**Dependence of the band gap of Ge2SnN4 (Imma) on the biaxial strain in the (001) plane**

For Ge2SnN4 (Imma), the biaxial strain in the (001) plane is varied until the calculated band gap equals 1.20 eV within 0.03 eV. All runs use LDA in CP2K 2026.2. The crystal structures were relaxed beforehand with a different method, PBEsol. Calculations are available only at the settings -2, -1, 0, +1 and +2 %.

The search begins at 0 %, where the result is 0.86 eV. The first result falls short of the target. To learn which way the value changes, a second run is made at +1 %, and it yields 0.70 eV. From the last two runs, a linear estimate puts the target at roughly -2.1 %. At -2 %, the nearest setting available, the result is 1.18 eV. That result is within the tolerance, and the search is complete after three runs.